Screening films that contain sulfur for a target electron affinity

The question here is which of 10 films that contain sulfur has an electron affinity of 5.173 eV, to within 0.100 eV. I calculated the electron affinity of the candidates one after another with PBE, using GPAW 26.7.0. Earlier calculations provide the band gap for each of the candidates. These values are collected in the table below.

| candidate | crystal structure | film | band gap (eV) |
|---|---|---|---|
| ZnS(10-10) | P6_3mc | 13.3 Å | 1.8 |
| Sn2TeS3(010) | Imm2 | 8.0 Å | 0.5 |
| CaMgS2(10-10) | R-3m | 4.5 Å | 2.3 |
| Cd3TeSeS(11-20) | P3m1 | 8.8 Å | 1.3 |
| Mg2ZnTe2S(11-20) | P3m1 | 8.7 Å | 2.0 |
| ZnCdSeS(11-20) | R3m | 6.1 Å | 1.8 |
| ZrGeSO3(001) | – | 11 Å, S at the surface | 1.1 |
| In2SeS2(100) | C2 | 4.9 Å | 0.8 |
| SiS2(110) | I-42d | 6.0 Å | 2.3 |
| Li4SeS(11-20) | R-3m | 10.4 Å | 3.2 |

I chose candidates using a trend seen in earlier results for films that contain sulfur: those with a larger band gap mostly have a smaller electron affinity.

1. I began with ZnS(10-10) and found an electron affinity of 4.000 eV.
2. That is too low. Moving to a smaller band gap, I calculated In2SeS2(100), whose band gap is 0.8 eV, and found 5.260 eV.

The crystal thus meets the criterion, and the search was complete after two runs.